Our task is to find the biaxial strain in the (0001) plane at which HfTiTaN3 (P-3m1) has a density of 12.409 g/cm³, within 0.020 g/cm³. Calculations with LDA, run in the unnamed plane-wave code, will answer it. The choice is restricted to -1.5, -0.75, 0, +0.75 and +1.5 %, since these are the only settings at which a run can be made.

The search opens with a run at 0 %, which gives 12.216 g/cm³. So far the value is too low. Physics gives a clear hint here: stretching a crystal usually lowers its density. Following that hint, we move to −0.75 % and obtain 12.317 g/cm³. By a straight-line estimate from the two latest runs, we need about −1.43 %. The closest setting is −1.5 %, which gives 12.419 g/cm³. The search is finished, since this value is close enough to 12.409 g/cm³. It took three runs.